I looked for the biaxial strain in the (001) plane at which KLiNb2O6 (C2) has a minimum direct gap of 4.021 eV, allowing 0.020 eV either way, and used r2SCAN in VASP for every run. The settings are limited to 0, +0.8, +1.6 and +2.4 %, so any run has to use one of them.

The first run, at 0 %, gave 4.096 eV. Starting from the extreme setting gave a result above the target, so there was only one direction left to go. I moved to +1.6 %, and the result was 3.889 eV. Following a straight line through the last two runs leads to about +0.58 %. The nearest available setting, +0.8 %, gave 4.012 eV. Since this lies within the tolerance, no further runs were needed. The search took three runs in total.